A survey of crystals that contain boron for a chosen band gap

The aim is to identify one of 11 crystals that contain boron with a band gap of 4.8 eV, accurate to 0.2 eV, and r2SCAN calculations in the unnamed plane-wave code are carried out candidate by candidate.

The mean atomic mass of every candidate is already known and is listed in the following table.

| candidate | mean atomic mass (u) |
|---|---|
| ZrB (rock salt) | 51.02 |
| B2P (P6_3/mmc) | 17.53 |
| RhIr2B2 (I4/mmm) | 101.79 |
| Cr3B4 (Immm) | 28.46 |
| BN (Cmm2) | 12.41 |
| ZrB (NiAs type) | 51.02 |
| B4As3N (Pmm2) | 35.25 |
| AlBP2 (P-4m2) | 24.93 |
| MgB4 (Pnma) | 13.51 |
| CaB2C2 (I4/mcm) | 17.14 |
| BN (Amm2) | 12.41 |

Earlier results for crystals that contain boron show that those with a higher mean atomic mass mostly have a smaller band gap, and this trend guided the choice of candidates.

Calculated first, B2P has a band gap of 0.0 eV.

Because the last value is too low, BN (Cmm2) is chosen next for its lower mean atomic mass of 12.41 u, yielding 4.9 eV.

The crystal thus satisfies the requirement, and the search concluded after two runs.